# On the biaxial strain in the (010) plane required for a chosen minimum direct gap in Ge2SeS (Pmn2_1)

This study identifies, by calculation, the biaxial strain in the (010) plane required for the minimum direct gap of Ge2SeS (Pmn2_1) to equal 1.24 eV within 0.02 eV. All runs use LDA as implemented in FLEUR MaX-R8.1. Prior to these calculations, all structures were relaxed using r2SCAN+rVV10. Runs are available exclusively at -0.8, 0, +0.8 and +1.6 %, and no intermediate settings were examined.

At 0 %, the first run returns 1.00 eV.

The value is too low. Since one run alone does not show which way to proceed, a further run is made at +1.6 %, which yields 1.24 eV.

Agreement with 1.24 eV is thus achieved within the tolerance, concluding the search after two runs.